**Target net spin moment per atom among crystals of space group P4/mmm**

The aim is to find a crystal among 13 crystals of space group P4/mmm whose net spin moment per atom is 0.615 μB, accurate to 0.080 μB. Candidates are run one at a time with r2SCAN in VASP 6.6.1. Structures were not relaxed in these runs but taken from a prior relaxation with PBEsol. Earlier calculations give the following densities of states near the Fermi level for the candidates.

```
candidate    DOS within 0.2 eV of the Fermi level (states/eV per atom)
Fe3Ni                                                              0.6
Fe3Co2Ni                                                           0.8
MnAl2Cu                                                            0.4
BaFe2SnO6                                                          0.4
BaHfFe2O6                                                          0.4
TaFePb2O6                                                          0.1
SrTi3O6                                                            0.2
FeNi6Pt                                                            1.0
Sr2RuBiO6                                                          0.3
NiAg2Rh                                                            1.0
Fe2Ni2Pt5Si                                                        0.8
ZnCoPb2S4                                                          0.4
MnAl2Ni3                                                           0.5
```

For crystals of space group P4/mmm, previous results suggest that the net spin moment per atom is usually larger when the density of states near the Fermi level is higher. This steers the search.

1. For MnAl2Ni3, the first candidate, the calculated net spin moment per atom is 0.764 μB.
2. Too high, then, so we look for a lower density of states near the Fermi level and pick MnAl2Cu (0.4 states/eV per atom). The result is 0.664 μB.

That makes this the crystal we were after, and the search is complete.